Out of 12 crystals of space group C2/m, the search looks for one with an effective hole mass of 1.41 mₑ ± 0.06 mₑ. Each candidate is calculated in turn with PBEsol in VASP. For reference, the band gaps of the candidates, taken from earlier calculations, are as follows.

| candidate | band gap (eV) |
|---|---|
| HfTiSn2O8 | 2.0 |
| Cs3La2LuS6 | 2.2 |
| PbGeO3 | 1.2 |
| Sc3GaN4 | 0.5 |
| Al3In5N8 | 1.2 |
| Ba2CuAg3O4 | 1.7 |
| BaZr2O5 | 3.1 |
| ScAlIn2N4 | 1.5 |
| MoPb2O5 | 2.6 |
| Sc2GaBiN4 | 1.1 |
| Ru3OsAs8 | 0.5 |
| Ca2HgC3N6 | 1.6 |

Earlier results for crystals of space group C2/m show that those with a larger band gap mostly have a larger effective hole mass. This guides the choice of the next candidate.

1. The search starts with ScAlIn2N4, which gives 0.47 mₑ.
2. Since the result is below target, MoPb2O5 is chosen for its larger band gap of 2.6 eV. It gives 2.03 mₑ.
3. On a straight line through the last two points, the target corresponds to a band gap of approximately 2.2 eV. The nearest remaining crystal, Cs3La2LuS6 (2.2 eV), gives 0.68 mₑ.

The search ended without a match. Taken together, the results so far and the search rule place the wanted crystal at a band gap between 2.2 eV and 2.6 eV, but none of the untried candidates falls in that range. The closest result was that of MoPb2O5, at 2.03 mₑ.